Searching crystals that contain gallium for a given band gap

The workflow calculates the band gap of 8 crystals that contain gallium, one at a time. It stops when a result lies within 0.1 eV of 4.3 eV. The calculations use r2SCAN50 in VASP. The calculations start from structures that had already been relaxed with r2SCAN. For all candidates, the mean atomic mass is known in advance. It is listed in the following table.

| candidate | structure | mean atomic mass (u) |
|---|---|---|
| GaP | wurtzite | 50 |
| Ga3In2P5 | R3m | 59 |
| Ga4SbP3 | P-43m | 62 |
| GaP | zinc blende | 50 |
| ScGa5N6 | P-4m2 | 40 |
| Ga3In2N5 | R3m | 51 |
| Ga4AsP3 | P-43m | 56 |
| Ga4BiP3 | P-43m | 73 |

Among crystals that contain gallium, a higher mean atomic mass mostly goes with a smaller band gap. The search uses this to choose the next candidate.

The search begins with Ga4BiP3, which gives a band gap of 2.6 eV. The target is higher than this result. The next choice is Ga4AsP3, whose mean atomic mass is lower, at 56 u. It gives 3.9 eV. The last two results define a straight line in mean atomic mass. This line meets the target near 51 u. Ga3In2N5 is nearest to that, at 51 u, and gives 4.0 eV. The value falls short of the target. A crystal with a lower mean atomic mass is chosen next: GaP (wurtzite), at 50 u. It gives 4.4 eV. This crystal meets the tolerance. The search among candidates is complete.